The minimum direct gap of Zn2SeS (P3m1) should come to 2.524 eV, within 0.009 eV. Runs with HSE06 in the unnamed plane-wave code search for the pressure that gives it. All crystal structures had been relaxed with another method, PBE, before these runs. The only available settings are 0, 1, 2 and 3 GPa.

A first run at 0 GPa yields 2.456 eV. The opening run took the outermost setting and fell short of the target. This leaves a single direction open. Moving to 2 GPa gives 2.581 eV.

A straight line through the two latest runs hits the target at about 1.1 GPa. At 1 GPa, the nearest available setting, the result is 2.521 eV. The result is within tolerance, which ends the search after three runs.